Which of 9 crystals that contain iridium has a volume per atom of 12.79 Å³, within 0.20 Å³? The volume per atom is calculated with HSE06 in the unnamed plane-wave code, one candidate at a time.

Each candidate's mean atomic mass is known from the start and appears in the following table.

```
candidate	structure	mean atomic mass (u)
Ir3SnO8	Immm	68.61
IrW	Cmmm	188.03
ZrMnIrGe	F-43m	102.75
Al3Ir2	P-3m1	93.08
Ir3SiO8	Immm	61.06
Zr3Mn3Ir3SiGe2	Imm2	99.04
AlNiCuIr	Pmmm	85.36
VIr4W3	Imm2	171.42
Ti2Co3PtIr2	C2/m	106.51
```

For crystals that contain iridium, previous results suggest a simple guide: where the mean atomic mass is higher, the volume per atom is mostly larger as well. The candidates are picked with this in mind.

1. For VIr4W3, the first candidate, the calculated volume per atom is 14.60 Å³.
2. The value is too high. A lower mean atomic mass should help, so Ti2Co3PtIr2 (106.51 u) is next. Its result is 12.92 Å³.

This crystal meets the target of 12.79 Å³, and the search stops after two runs.